The aim was to identify the pressure at which CeO2 (fluorite) has a lattice parameter a of 5.28 Å, within 0.01 Å. To this end, LDA calculations were carried out with GPAW 26.7.0. The available settings are restricted to 0, 2.5, 5 and 10 GPa.

A first run at 5 GPa gave 5.32 Å.

The value obtained so far was too high. Since pressure usually shortens the lattice parameters, the search moved to 10 GPa, which gave 5.29 Å. Agreement within the tolerance was thereby reached after two runs, and the search was ended.